The question: which of 10 crystals of three elements has a formation energy of -0.658 eV/atom, within 0.050 eV/atom? The formation energy is calculated with LDA in VASP 6.6.1, one candidate at a time.

The table gives the known mean atomic mass of each candidate:

| candidate | structure | mean atomic mass (u) |
|---|---|---|
| TaVGe | P3m1 | 101.51 |
| TiSnSe4 | P2/m | 80.41 |
| Hf3SnO8 | P-4m2 | 65.18 |
| ZrTiNi2 | Heusler | 64.12 |
| Bi4Te3S3 | Immm | 131.49 |
| Nb2AsP | Imm2 | 72.93 |
| CaHfSi2 | Amm2 | 68.68 |
| TiZnN2 | I-42d | 35.32 |
| ZnHgPd6 | P-6m2 | 113.06 |
| GePb5C4 | R3m | 115.67 |

Among crystals of three elements, a higher mean atomic mass mostly goes with a higher formation energy. Earlier results show this. It guides which candidate to try next.

The first candidate is Bi4Te3S3. Its formation energy comes out as -0.069 eV/atom. The result is too high. GePb5C4 has a lower mean atomic mass, namely 115.67 u. It comes out at 1.326 eV/atom. GePb5C4 did not behave as the rule of thumb predicts. Its result is further from the target. The mean atomic mass is only part of the picture. We are above the target. We pick a crystal with a lower mean atomic mass. That is Hf3SnO8, with 65.18 u, and it gives -3.464 eV/atom. Drawing a straight line through the last two results gives about 94.76 u for the mean atomic mass. Of those left, TaVGe (101.51 u) is nearest: 0.085 eV/atom. We are above the target. We pick a crystal with a lower mean atomic mass. That is TiSnSe4, with 80.41 u, and it gives -0.682 eV/atom. The target was -0.658 eV/atom. This crystal meets it, so the search stops here.